Determination of the pressure that gives Ba2TiSnO6 (P4/mmm) the required density

The aim is to find the pressure at which the density of Ba2TiSnO6 (P4/mmm) reaches 6.777 g/cm³, within 0.020 g/cm³. This is determined by calculations with rigid-ion Morse in LAMMPS. The set of admissible settings is restricted to 0, 2.5, 5 and 10 GPa.

Starting at 10 GPa, the value obtained is 7.016 g/cm³.
The present value is too high. As pressure raises the density, the appropriate next setting is 2.5 GPa. The calculation at this setting gives 6.739 g/cm³.
The runs at 2.5 GPa and 10 GPa fall on opposite sides of the target. The next run, at 5 GPa between them, gives 6.836 g/cm³.
No available setting reproduces 6.777 g/cm³ within the tolerance. The neighbouring settings 2.5 GPa and 5 GPa bracket the target, and the better of them, 2.5 GPa, gives 6.739 g/cm³. A straight line through both results reaches the target at approximately 3.5 GPa.